A search among crystals that contain ruthenium for a chosen density of states near the Fermi level

I sought, among 11 crystals that contain ruthenium, a crystal with a density of states near the Fermi level of 0.35 states/eV per atom within 0.05 states/eV per atom. The density of states near the Fermi level was computed with LDA in Quantum ESPRESSO, one candidate at a time. Before these calculations, I relaxed the structures with a different method, PBEsol. The candidates and their known mean atomic masses are as follows.

```
candidate,structure,mean atomic mass (u)
Sr2RuSnO6,Fm-3m,49
Sr2HfRuO6,C2/m,55
Co2Ru,C2/m,73
MnNi2Pt3Ru2,Cmmm,120
TiTaRu2,P4/mmm,108
CoRu7,P4/mmm,96
Ni2PtRuSi4,Pm,66
Ta4Co4NiRu,P4/mmm,112
TiAlRu6,Pmm2,85
Co2NiRu,P4/mmm,69
Cu3Ru,C2/m,73
```

To choose among the candidates, I rely on a trend seen in earlier results for crystals that contain ruthenium: where the mean atomic mass is higher, the density of states near the Fermi level is mostly higher as well.

For MnNi2Pt3Ru2, the first candidate, I obtain 1.51 states/eV per atom. This is too high, so I turned to a crystal with a lower mean atomic mass: Sr2HfRuO6, whose mean atomic mass is 55 u. It gives 0.33 states/eV per atom. The search is over: this is the crystal that meets the target of 0.35 states/eV per atom.